# Finding the strain along [100] under uniaxial stress that gives BaCaNb2O6 (P4/mmm) the volume per atom I want

The question is at which strain along [100] under uniaxial stress the volume per atom of BaCaNb2O6 (P4/mmm) reaches 13.37 Å³, within 0.01 Å³, and r2SCAN calculations in the unnamed plane-wave code are used to find it. Keep in mind that the available settings are limited to 0, +0.75, +1.5 and +2.25 %.

At 0 %, the first result is 13.27 Å³.

At this point the result is too low. We know that stretching a crystal usually gives it more volume, so the search moves to +1.5 %, and that run gives 13.37 Å³. This is close enough to the target of 13.37 Å³, and the search ends after two runs.